We want to find the share of Hg replaced by Cd at which Zn5Hg3S8 (Pm) has a band gap of 1.87 eV, within 0.04 eV. The runs are done with PBE+D3(BJ), using SIESTA. The calculations are limited to a fixed set of settings, namely 0, 33.3, 66.7 and 100 %, and no values in between are available.

A first run at 66.7 % yields 1.46 eV. That is too low, and from one run we cannot tell which way to go. So we try 100 % as well, which gives 1.85 eV. The result is close enough to the target of 1.87 eV, and no further runs are needed.